Here the question is which of 11 crystals of space group P4/mmm that contain palladium reaches a Debye temperature of 286 K within 9 K, answered by calculating one candidate at a time with PBEsol in VASP.

The volume per atom of each candidate, known from earlier calculations, is listed in the following table.

| candidate | volume per atom (Å³) |
|---|---|
| NiPd2Sn | 14.69 |
| AuPd2Sn | 16.45 |
| VPd | 13.61 |
| PdRuSi2 | 13.07 |
| Rb2PdBr4 | 36.33 |
| InAuPd2 | 16.24 |
| PdIr | 14.23 |
| FeNiPd2 | 12.94 |
| LaPdPb2 | 25.09 |
| Hg2Pd | 21.77 |
| K2PdCl4 | 28.56 |

Earlier results for crystals of space group P4/mmm that contain palladium show that those with a larger volume per atom mostly have a lower Debye temperature. This trend guided the choice of candidates.

First in line is LaPdPb2, yielding 178 K. Since the value falls short, a candidate with a smaller volume per atom comes next. That is AuPd2Sn (16.45 Å³), which gives 222 K. Below target. Next is FeNiPd2, chosen for its smaller volume per atom (12.94 Å³), with the result 409 K. A straight line through the last two results puts the target at a volume per atom of about 15.25 Å³. Of the remaining candidates, NiPd2Sn comes nearest (14.69 Å³) and gives 350 K. From a straight line through the two most recent results, the target corresponds to a volume per atom of roughly 16.59 Å³. The nearest remaining candidate, InAuPd2 (16.24 Å³), gives 282 K. This matches 286 K within the tolerance, and the search ends with this crystal.